Finding the strain along [0001] under uniaxial stress that gives Zn4TeSeS2 (P3m1) a desired minimum direct gap

The question here is at which strain along [0001] under uniaxial stress the minimum direct gap of Zn4TeSeS2 (P3m1) reaches 0.85 eV, within 0.01 eV. Calculations with r2SCAN in GPAW 26.7.0 are used to answer it. Calculations are available only at the following settings: -2, -1, 0, +1 and +2 %.

The search opens with a run at 0 %, which gives 0.79 eV. The value is too low, and the direction to move is not yet known, so a second run follows at -2 %. It yields 0.90 eV. From a linear estimate based on the last two runs, the target should be reached near -1.1 %. The closest setting we can use is -1 %, and it yields 0.85 eV. With that, the target is met within the tolerance, and the search ends.

To summarise the procedure, the runs are set out below in the order in which they were carried out.

\begin{tabular}{lr}
\hline
strain (\%) & minimum direct gap (eV) \\
\hline
0 & 0.79 \\
-2 & 0.90 \\
-1 & 0.85 \\
\hline
\end{tabular}